The aim here is to find the strain along [1-100] under uniaxial stress that gives Ti (P6/mmm) a uniaxial stress of -3.262 GPa, within 0.300 GPa. All runs use spline MEAM, in LAMMPS. Runs are available only at -2.4, -1.2, +1.2 and +2.4 %.

The first run, at +1.2 %, gives 1.393 GPa.

So far the value is too high. It is known that more stretching needs more tensile stress. The search therefore moves to -2.4 %, which gives -3.107 GPa. That is within the tolerance, so no further run is needed.